The goal is to find the pressure at which the Fermi velocity for Ca (fcc) comes to 3.9 ×10⁵ m/s, within 0.1 ×10⁵ m/s. I ran r2SCAN+D3(BJ) calculations in GPAW 26.7.0 at several settings. Runs are limited to 0, 1.5, 3 and 6 GPa, and no other settings are available.

First run: 0 GPa, giving 4.6 ×10⁵ m/s. Since the first run used an extreme setting and its value was too high, the search can only move one way from there. The next run, with 3 GPa, gave 3.8 ×10⁵ m/s. 3 GPa does it, with 3.8 ×10⁵ m/s. The target of 3.9 ×10⁵ m/s was reached in two runs.